For SrCu5 (P6/mmm), we vary the biaxial strain in the (0001) plane until the volume per atom matches 16.452 Å³ within 0.050 Å³. All runs use PET-OMat-S in UPET 0.3.1. The available settings are limited to 0, +1.5, +3 and +4.5 %.

The first run, at +4.5 %, gives 16.855 Å³. So far the result is too high. From physics, stretching a crystal usually gives it more volume. This points to +1.5 %, and the run gives 16.342 Å³. Between +1.5 % and +4.5 %, where the target lies, we try +3 % and obtain 16.602 Å³. No setting meets the tolerance. The target of 16.452 Å³ lies between the results for +1.5 % and +3 %, which are neighbouring settings, but neither result falls within the tolerance. The closer of the two is +1.5 %, with 16.342 Å³. A linear interpolation between the two results reaches the target at about +2.1 %.